Finding the biaxial strain in the (001) plane that gives Cs2NaFeF6 (Fm-3m) a chosen band gap

For Cs2NaFeF6 (Fm-3m), the band gap depends on biaxial strain in the (001) plane. Which value gives 1.59 eV, within 0.01 eV? PBEsol calculations in GPAW decide. Each run must use one of the listed settings. These are -4.5, -3, -1.5 and 0 %.

First try: -4.5 %. This gives 1.44 eV.

At the end of the range, the first run gave a value that is too low. That leaves settings on one side only. Next is -1.5 %, which gives 1.55 eV.

The linear estimate from the last two runs is -0.4 %. Nearest to that is 0 %, which gives 1.59 eV.

Close enough. The target of 1.59 eV is reached, and the search ends after three runs.